The question is at which strain along [010] under uniaxial stress the density of Ti2TaVSi4 (Pmmm) reaches 6.492 g/cm³, within 0.005 g/cm³. Calculations with PBEsol in CP2K answer it. The set of accessible settings is limited to -1.5, -0.75, 0, +0.75 and +1.5 %.

At 0 %, the first run gives 6.440 g/cm³. The last result was too low. It follows from physics that stretching a crystal usually lowers its density. The search accordingly proceeds to −1.5 %. The run gives 6.493 g/cm³.

This value is within the tolerance around the target of 6.492 g/cm³. The search is complete after two runs. Interpolation between the runs places the exact value of 6.492 g/cm³ at about −1.472 %.